Among 10 films that contain aluminium, I searched for one with a work function within 0.05 eV of 4.12 eV, calculating the candidates one at a time with vdW-DF-C09 in SIESTA. The table below lists the mean nearest-neighbour distance of each candidate, taken from earlier calculations.

| candidate | crystal structure | film | mean nearest-neighbour distance (Å) |
|---|---|---|---|
| TiTaAl2Ag4(110) | – | 8 Å, Ta at the surface | 2.69 |
| ZnAlNiSn(10-10) | – | 7 Å, Al at the surface | 2.45 |
| La3Al2Ga3Sn(100) | – | 13 Å, Sn at the surface | 2.86 |
| TiNbAl2Ag4(110) | – | 8 Å, Nb at the surface | 2.72 |
| TiAl2Ag4W(110) | – | 8 Å, W at the surface | 2.69 |
| LaAl2Ge2(11-20) | P-3m1 | 6.5 Å | 2.66 |
| LaAlGa(100) | – | 13 Å, Al at the surface | 2.84 |
| La3ZnAl2Ga3(100) | – | 13 Å, Zn at the surface | 2.83 |
| La3Al2Ga3In(100) | – | 13 Å, In at the surface | 2.86 |
| TiAlAg2(110) | – | 8 Å, Ti at the surface | 2.74 |

For films that contain aluminium, earlier results indicate that a larger mean nearest-neighbour distance mostly goes with a smaller value of work function, and I chose the candidates with this in mind. The first candidate is La3Al2Ga3Sn(100), and its work function comes out as 3.06 eV. Since the result is too low, the next candidate has a smaller mean nearest-neighbour distance. I chose TiTaAl2Ag4(110) (2.69 Å), which gives 4.37 eV. A straight line through the last two results puts the target at a mean nearest-neighbour distance of about 2.72 Å. Of the remaining candidates, TiNbAl2Ag4(110) comes closest (2.72 Å), and it gives 4.28 eV. A straight line through the last two results puts the target at a mean nearest-neighbour distance of about 2.77 Å. Of the remaining candidates, TiAlAg2(110) comes nearest, at 2.74 Å. It gives 4.09 eV. This crystal is the one I was looking for.